Which of 11 crystals that contain rubidium has an entropy at 298 K of 35.29 J/(K·mol of atoms), within 0.70 J/(K·mol of atoms)? We calculate the entropy at 298 K candidate by candidate with PBEsol in VASP. Earlier calculations give the mean nearest-neighbour distance for every candidate, as the following table shows.

```json
[
  {"candidate": "Rb2Se (antifluorite)", "mean nearest-neighbour distance (Å)": 3.4449},
  {"candidate": "RbAuTe (P6_3/mmc)", "mean nearest-neighbour distance (Å)": 3.0533},
  {"candidate": "Rb2S (antifluorite)", "mean nearest-neighbour distance (Å)": 3.3249},
  {"candidate": "RbLiSe (P4/nmm)", "mean nearest-neighbour distance (Å)": 2.8994},
  {"candidate": "RbKBr2 (P4/mmm)", "mean nearest-neighbour distance (Å)": 3.3575},
  {"candidate": "RbK3F4 (Pm-3m)", "mean nearest-neighbour distance (Å)": 2.6991},
  {"candidate": "RbZnF3 (cubic perovskite)", "mean nearest-neighbour distance (Å)": 2.2256},
  {"candidate": "Rb3KCl4 (Pm-3m)", "mean nearest-neighbour distance (Å)": 3.2404},
  {"candidate": "RbLuS2 (R-3m)", "mean nearest-neighbour distance (Å)": 2.8324},
  {"candidate": "CsRb2Cl3 (P-3m1)", "mean nearest-neighbour distance (Å)": 3.3782},
  {"candidate": "RbCu4S3 (P4/mmm)", "mean nearest-neighbour distance (Å)": 2.4352}
]
```

For crystals that contain rubidium, earlier results link a larger mean nearest-neighbour distance with a higher entropy at 298 K in most cases. The next choice relies on this.

1. For Rb2Se, the first candidate, we obtain an entropy at 298 K of 52.00 J/(K·mol of atoms).
2. Since the result is too high, we go to a smaller mean nearest-neighbour distance: RbK3F4, at 2.6991 Å, gives 35.56 J/(K·mol of atoms).

This crystal is the one the search looks for, and the search ends after two runs.